## Finding the share of Mo replaced by Nb that gives WMo (Cmmm) a target lattice parameter b

Using PBEsol in Quantum ESPRESSO 7.5, I searched for the share of Mo replaced by Nb that gives WMo (Cmmm) a lattice parameter b of 4.4436 Å, within 0.0008 Å. I can give results for 0, 6.25, 12.5 and 25 % only, since these are the settings at which runs are possible.

I start at 12.5 %, which gives 4.4504 Å. This is above the target, and one run does not show which way to move. A second run at 6.25 % gives 4.4496 Å.

The last step helped but not enough, so I go on to 0 %, which gives 4.4437 Å. That is close enough to the target of 4.4436 Å, and the search ends here.